## Dependence of the transverse speed of sound of SrSe (rock salt) on share of Se replaced by S

This section determines, by PET-OMAD-S+D3(BJ) calculations in UPET 0.3.1, the share of Se replaced by S that brings the transverse speed of sound of SrSe (rock salt) to 2.914 km/s within 0.030 km/s. Calculations are available only at the following settings: 0, 25, 50, 75 and 100 %.

At 25 % the calculation yields 2.554 km/s. The value is below the target. To find which way the setting must move, a second run is made at 75 %, which gives 2.834 km/s.

Assuming a straight line through the last two results, the target lies near 89 %. The run is made at the closest available setting, 100 %, and gives 2.984 km/s. The search ends without a setting within the tolerance. The neighbouring settings 75 % and 100 % give results on either side of 2.914 km/s. The nearest result is that of 100 %, 2.984 km/s. A straight line between the two results gives the target at approximately 88 %.